Calculations with PBEsol in the unnamed code are used to find a pressure for CrI3 (BiI3 type). At that setting, the width of the top valence band should equal 1.08 eV within 0.01 eV. Only the settings 0, 0.3, 0.7, 1.5 and 3 GPa can be computed. Values between them are not available.

At 0 GPa, the starting point, the value is 0.92 eV.
The value from the first run is too low. That run used the outermost setting, so nothing lies further in that direction. We therefore turn to 0.3 GPa, and obtain 0.94 eV.
Drawing a straight line through the last two points, we expect the target near 2.40 GPa. The run at 3 GPa, the nearest setting, gives 1.22 eV.
A straight line through the two latest results suggests about 1.65 GPa. Since 1.5 GPa is the nearest setting, we run there. It gives 1.08 eV.
This lies within the tolerance of the target, so the search ends.